For Pb5Te2Se3 (R-3m), the density depends on biaxial strain in the (0001) plane. The aim is a value of 7.95 g/cm³, within 0.01 g/cm³. The calculations are done with PET-OMat-S in UPET. The settings at which a calculation may be performed are restricted to -2.4, -1.6, -0.8 and 0 %.

The search begins at 0 %. There the value is 7.90 g/cm³. So far the result was too low. It is known that stretching a crystal usually lowers its density. That pointed to -0.8 % as the next setting. The run gave 7.95 g/cm³. This is within the tolerance. The search ends here.